The aim is to find the strain along [0001] under uniaxial stress at which the mean nearest-neighbour distance of Si6Ge5Sn (P3m1) reaches 2.4223 Å, to within 0.0020 Å. Calculations with PBEsol in GPAW 26.7.0 are used for this. The choice of setting is confined to -2, -1, 0, +1 and +2 %.

The search starts at −1 %, which gives 2.4045 Å.

The value so far is too low. Since stretching a crystal usually moves its atoms apart, the next setting is 0 %, which gives 2.4139 Å.

A straight line through the last two runs reaches the target at about +0.9 %. The nearest available setting is +1 %, which gives 2.4223 Å.

That meets the target of 2.4223 Å within the tolerance, and the search stops after three runs.